Our goal was a formation energy of -0.578 eV/atom, within 0.010 eV/atom, for La2Zn3Pd4Ge3 (P6/mmm). The question was which share of Pd replaced by Ni gave this, and we found out by calculation with PET-OMat-S in UPET. We could only run calculations at 0, 25, 50, 75 and 100 %, so we limited the search to these settings.

The first run, at 100 %, gave -0.432 eV/atom.
We had started at one end of the range, and the result there was already too high. Because no setting lay further out on that side, the search could only continue in the other direction. The next run used 75 % and returned -0.475 eV/atom.
The last two runs defined a straight line, which met the target at about 15 %. We chose 25 % as the nearest setting, and it gave -0.579 eV/atom.
That result fell within the tolerance of the target, and we ended the search after three runs.